**Tuning the volume per atom of YSc2In2N5 (Immm) by biaxial strain in the (100) plane**

The biaxial strain in the (100) plane giving a volume per atom of 13.03 Å³ ± 0.04 Å³ for YSc2In2N5 (Immm) is sought. Runs are made with MACE-MPA-0 in MACE. Only the settings -2, -1, 0, +1 and +2 % are available for calculation.

The first run is made at -1 %. Result: 12.64 Å³.

Because stretching a crystal usually gives it more volume, and the value obtained so far is too low, the search was moved to +1 %. This run gave 13.02 Å³.

The result lies within the tolerance of the target, so the search was ended after two runs.